Finding a volume per atom match among crystals that contain lithium

This search looks for a crystal among 10 crystals that contain lithium whose volume per atom comes to 10.929 Å³, to within 0.500 Å³. Each is calculated in turn with PBE in the unnamed plane-wave code. The table lists the known mean atomic mass of each candidate.

```
candidate            mean atomic mass (u)
LiAgCl2 (Pmn2_1)                       46
Li3Ag3Sn2 (Pmm2)                       73
Li3N (P6/mmm)                           9
LiAl (Fd-3m)                           17
Na3LiI4 (R-3m)                         73
NaLi3Nb2Sb2O12 (R3)                    33
LiInO (P4/mmm)                         46
LiH (rock salt)                         4
LiAuO (Fddd)                           73
Sr3LiNbO6 (R-3c)                       42
```

For crystals that contain lithium, a higher mean atomic mass has mostly gone with a larger volume per atom in earlier results. That trend steers the selection. Run 1, LiAl: 16.051 Å³. Result too high. Next candidate LiH, mean atomic mass 4 u, lower than before. Result 8.042 Å³. Linear estimate: mean atomic mass near 9 u. Li3N, at 9 u, is nearest among those left and gives 11.052 Å³. Match found after three runs: this is the crystal that was sought.